## Screening crystals of four elements by maximum zone-centre phonon frequency without LO shift

Target: a maximum zone-centre phonon frequency without LO shift of 632 cm⁻¹, within 20 cm⁻¹. The candidates are 10 crystals of four elements. Their maximum zone-centre phonon frequency without LO shift is calculated one by one with PBE in VASP 6.6.1. For each candidate, the mean nearest-neighbour distance is known from previous calculations. The table collects these values.

```
candidate	mean nearest-neighbour distance (Å)
ZrTiGe2O6 (I4mm)	1.9607
HfGe2SnO6 (P4/mmm)	2.1965
YSc3In3N7 (I4mm)	2.2749
ZnAlGaO4 (R3m)	1.9476
Li6Se2ICl (P4/mmm)	2.6141
BeBi3PS4 (P-43m)	2.4295
Ba2Li2AsP (Pmm2)	2.8505
AlBPN (P3m1)	1.7769
MgCd2HgS4 (Amm2)	2.5238
Ba2TiTaO6 (Fm-3m)	2.2043
```

Among crystals of four elements, a larger mean nearest-neighbour distance mostly goes with a lower maximum zone-centre phonon frequency without LO shift. Earlier results show this. The choice of candidate follows from it.

1. The search starts with ZnAlGaO4. The result is 696 cm⁻¹.
2. The result is too high. Next comes ZrTiGe2O6, with a larger mean nearest-neighbour distance of 1.9607 Å. Its value is 840 cm⁻¹.
3. The value for ZrTiGe2O6 lies further off than before. Other things besides the mean nearest-neighbour distance matter. The search proceeds. To bring the value down we choose a larger mean nearest-neighbour distance: YSc3In3N7 has 2.2749 Å and gives 634 cm⁻¹.

It matches the target of 632 cm⁻¹. The search stops after three runs.